You vary the pressure for Co (hcp) until its c-axis product of resistivity and mean free path comes to 4.64 ×10⁻¹⁶ Ω m² within 0.01 ×10⁻¹⁶ Ω m². The calculations run in VASP with PBEsol. You can run the calculation only at 0, 2.5, 5, 7.5 and 10 GPa.

Run one uses 0 GPa and returns 4.71 ×10⁻¹⁶ Ω m². The first value is too high, and the setting behind it already lies at the edge of the range. The remaining candidates all lie on one side, and 5 GPa comes next. It yields 4.64 ×10⁻¹⁶ Ω m². That meets the target within the tolerance. The search ends here, after two runs.